## Finding the biaxial strain in the (110) plane that gives SrF2 (fluorite) a chosen strain normal to the plane

The aim is to find the biaxial strain in the (110) plane at which SrF2 (fluorite) has a strain normal to the plane of -1.18 %, to within 0.10 %. Each trial setting is calculated with WC using Quantum ESPRESSO. Runs are available at -1.5, -0.75, +0.75 and +1.5 % and at no other settings.

Starting at +0.75 %, we get a result of -0.63 %. The value obtained so far is too high. Since a crystal that is stretched in a plane usually gets thinner across it, the next run uses +1.5 %, which gives -1.25 %. With this result inside the tolerance, we stop after two runs. By interpolation between the runs, exactly -1.18 % would fall at roughly +1.415 %.